## Search for the pressure that gives Al2Ru (I4/mmm) the wanted mean nearest-neighbour distance

At which pressure does the mean nearest-neighbour distance of Al2Ru (I4/mmm) reach 2.561 Å, within 0.002 Å? This was determined with MACE-MPA-0 calculations in MACE. At 0, 4, 8 and 12 GPa, and at no other setting, runs could be performed.

At 0 GPa, the initial value is 2.592 Å.

Given that pressure usually brings the atoms closer together, and that the value so far is too high, the next setting is 4 GPa. It gives 2.575 Å.

A straight line through the last two runs reaches the target at about 7.3 GPa. The nearest available setting is 8 GPa, which gives 2.561 Å.

The result meets the target of 2.561 Å within the tolerance, which ends the search.

For reference, the runs discussed above are summarized below in chronological order.

| pressure (GPa) | mean nearest-neighbour distance (Å) |
|---|---|
| 0 | 2.592 |
| 4 | 2.575 |
| 8 | 2.561 |